Searching point defects in crystals that contain platinum for a target substitution energy

The runs below search 10 point defects in crystals that contain platinum for one with a substitution energy of 1.170 eV, within 0.050 eV. Candidates are taken in turn, and each is calculated with r2SCAN in the unnamed code. Values of the change in volume per atom for all candidates, taken from earlier calculations, appear in the following table.

```
candidate   crystal structure                      defect  change in volume (%)
CoNiPt2Si4                 Pm  Cu-doped, cell of 32 atoms                  0.65
FeNiPt2                P4/mmm  Cu-doped, cell of 32 atoms                 −0.34
Al3NiCuPt                 R3m  Ge-doped, cell of 24 atoms                  1.13
LaGa2PtIr                Cmme  Au-doped, cell of 30 atoms                  0.58
MgPt5P                 P4/mmm  Pb-doped, cell of 28 atoms                  1.88
Al6Ni2CuPt               P3m1  Sn-doped, cell of 30 atoms                  1.69
HgPt5P                 P4/mmm  Fe-doped, cell of 28 atoms                 −0.42
AlPt3                  P4/mbm  Ag-doped, cell of 32 atoms                  0.38
Co2PdPtSi4                 Pm  Au-doped, cell of 32 atoms                  2.25
Al4NiPt3                   R3  Zn-doped, cell of 32 atoms                  1.19
```

Among point defects in crystals that contain platinum, earlier results indicate that a larger change in volume per atom mostly goes with a higher substitution energy, so the search was steered by the change in volume per atom of each candidate. The first candidate is Zn-doped Al4NiPt3, which gives 0.765 eV. The value falls short, so Sn-doped Al6Ni2CuPt is calculated next, as its change in volume per atom of 1.69 % is larger. This gives 1.199 eV. That result matches the target of 1.170 eV, so this crystal is the one that was sought.